For Cd4TeSe2S (Pmm2), the question is which share of Cd replaced by Zn brings the mean nearest-neighbour distance to 2.461 Å, within 0.003 Å. Runs with PBE in VASP 6.6.1 settle it. We are restricted to the settings 0, 25, 50, 75 and 100 %, since these are the only ones for which calculations can be run.

The first run, at 100 %, gives 2.450 Å. Because the opening run used a setting at the end of the range and fell short, every remaining candidate lies on a single side of it. We take 50 % next and obtain 2.526 Å. The target thus lies between the results at 50 % and 100 %, so the next run is made at 75 %, between the two. It gives 2.467 Å. The available settings do not allow the target of 2.461 Å to be met within the tolerance. The two neighbouring settings 75 % and 100 % bracket it, and 75 % comes nearer, with 2.467 Å. A straight line between their results meets the target at about 84 %.